This section finds the biaxial strain in the (0001) plane that gives Sc4AlN5 (R-3m) a volume per atom of 10.798 Å³, within 0.030 Å³. All runs used MACE-MPA-0+D3(BJ) as implemented in MACE. Only 0, +1, +2 and +3 % are available as settings for the runs.

At 0 %, the result is 10.620 Å³. It is known that stretching a crystal usually gives it more volume. The result so far was too low, so the next setting was +1 %. This gave 10.790 Å³. This is within the tolerance, and the search ends.